Finding a crystal with a target band gap among crystals of space group P4/nmm

We look for a crystal among 10 crystals of space group P4/nmm with a band gap of 3.127 eV, to within 0.200 eV. Each candidate is calculated separately, using HSEsol in VASP. The crystal structures were relaxed beforehand with PBE, a different method from the one used for these values.

We already have the mean atomic mass for all candidates, as listed here.

| candidate | mean atomic mass (u) |
|---|---|
| TiBrCl | 54.4 |
| RbCuTe | 92.2 |
| ZrGeTe | 97.2 |
| LaClO | 63.5 |
| LaIO | 93.9 |
| WS3 | 70.0 |
| BaIF | 94.4 |
| LaZnSbSe | 101.3 |
| LaOF | 58.0 |
| ZrSnTe | 112.5 |

In earlier results for crystals of space group P4/nmm, the band gap has mostly been smaller where the mean atomic mass is higher, so the mean atomic mass serves as a guide for picking candidates. The first candidate is WS3, and its band gap comes out as 0.000 eV. Too low, so we choose a lower mean atomic mass. The next candidate is TiBrCl (54.4 u), which gives 3.186 eV. This crystal therefore meets the target of 3.127 eV, and the search is complete after two runs.